Searching crystals that contain cadmium for a wanted band gap

The search covers 12 crystals that contain cadmium. Target: a band gap of 3.58 eV, within 0.09 eV. Each run is one HSE06 calculation in VASP for one candidate. Before these calculations, the structures had been relaxed with r2SCAN. The table below gives the mean atomic mass of all candidates. These values are known beforehand.

```
candidate,structure,mean atomic mass (u)
GaCd2AgO4,I-4,58.30
CdAg2SiTe4,I-4,108.33
Ca2CdSe2F2,P-4m2,55.50
Cd3SeS2,Imm2,80.05
MgCd3O4,Amm2,53.19
Zn3CdSeS3,R3m,60.46
Zn2CdSe3,P3m1,80.01
CaMg2ZnCd2O6,Cm,39.57
ZnCd2C3N6,C2/m,34.19
Cd3SeS2,P-3m1,80.05
Zn2CdHg3Te6,Cm,134.21
Zn3CdS4,Pmm2,54.60
```

Earlier results for crystals that contain cadmium show that a higher mean atomic mass mostly goes with a smaller band gap. This guides the choice.

1. For Ca2CdSe2F2, the first candidate, the band gap is 2.96 eV.
2. The result is below the target. Next: a crystal with a lower mean atomic mass, namely ZnCd2C3N6 (34.19 u). Result: 3.54 eV.

The result is within the tolerance of the target. We have found the crystal.